Here we search 13 crystals that contain magnesium for a formation energy of -2.755 eV/atom, to within 0.090 eV/atom. Each candidate is calculated in turn with PBE+D3(BJ), using VASP.

From previous calculations, the mean nearest-neighbour distance of every candidate is known. The table lists them.

| candidate | structure | mean nearest-neighbour distance (Å) |
|---|---|---|
| MgTiO3 | P4mm | 1.881 |
| Mg2AsTe2 | P6_3/mmc | 2.812 |
| MgZnAsCl | P3m1 | 2.465 |
| MgPbSeS | P3m1 | 2.602 |
| MgZnCl4 | P2/m | 2.479 |
| MgZnI4 | P2/m | 2.864 |
| Mg2CdSn5O8 | Pm | 2.113 |
| MgPbBr2Cl2 | Cm | 2.646 |
| Mg2PbIBr5 | Pm | 2.822 |
| Mg2SiSe6S | R3 | 2.326 |
| MgHgBr4 | P-4m2 | 2.590 |
| Mg2SbI | R3m | 2.763 |
| MgAl2SiO6 | P-3m1 | 1.805 |

In earlier results for crystals that contain magnesium, a higher formation energy mostly came with a larger mean nearest-neighbour distance, so the mean nearest-neighbour distance serves as a guide.

1. The first candidate is MgPbSeS, with a formation energy of -0.792 eV/atom.
2. Above target. Next is MgAl2SiO6, chosen for its smaller mean nearest-neighbour distance (1.805 Å), and it gives -2.716 eV/atom.

This is the crystal we were looking for, found after two runs.